TaCo3Ru3W (P4mm): matching a target mean nearest-neighbour distance through the biaxial strain in the (001) plane

We searched for the biaxial strain in the (001) plane at which TaCo3Ru3W (P4mm) had a mean nearest-neighbour distance of 2.5770 Å, allowing a deviation of 0.0010 Å. All runs used r2SCAN in VASP. We restricted ourselves to -1.5, -0.75, 0, +0.75 and +1.5 %, because no calculations could be carried out at any other setting.

We started at +1.5 % and got 2.5962 Å. We were too high at this stage. Since stretching a crystal usually moves its atoms apart, we moved to 0 %, on the side that should correct this. That run gave 2.5874 Å.

A straight line through the last two runs reached the target at about -1.77 %. The nearest setting available was -1.5 %, which gave 2.5764 Å. Since this was close enough to the target of 2.5770 Å, no further runs were needed.

Here are all of the runs from this walkthrough, listed in the order they were made.

```
strain (%)  mean nearest-neighbour distance (Å)
1.5                                      2.5962
0                                        2.5874
-1.5                                     2.5764
```